## Finding the share of Mo replaced by In that gives Mo (bcc) a chosen density

For Mo (bcc), we look for the share of Mo replaced by In that gives a density of 9.996 g/cm³, accepting a deviation of 0.030 g/cm³. The runs are done with UPET at the PET-MAD-S 1.6 level. No settings other than 0, 25, 50, 75 and 100 % can be used for a run.

We start at 50 % and obtain 9.720 g/cm³.

That is too low. With one run we cannot tell which way to go, so a second run is made at 25 %. It gives 9.997 g/cm³.

This lies within the tolerance around the target of 9.996 g/cm³, so the search ends after two runs.